Searching crystals of space group I4/mmm for a set density

Which of 12 crystals of space group I4/mmm had a density of 6.6 g/cm³, within 0.4 g/cm³? We calculated one candidate after another with LDA in VASP. Below is the mean atomic mass of each candidate, which was known before the search.

```
candidate,mean atomic mass (u)
Ti2In,70
ZrV4N5,37
Hg3TeS2,132
Sr2CuO4,43
AlNi2,48
AlCuPd2,76
HfNb2CN2,67
Ta2CuRu,132
Ta,181
KNa2BN2,21
Pd2BC2,50
Sc3Al2N5,26
```

The choice was guided by earlier results for crystals of space group I4/mmm: a higher mean atomic mass mostly went with a higher density.

The density of Pd2BC2, the first candidate, was 8.3 g/cm³.

The result was above the target, so ZrV4N5 came next, at a lower mean atomic mass of 37 u. It gave 6.6 g/cm³.

That matched the target of 6.6 g/cm³, so the search stopped after two runs.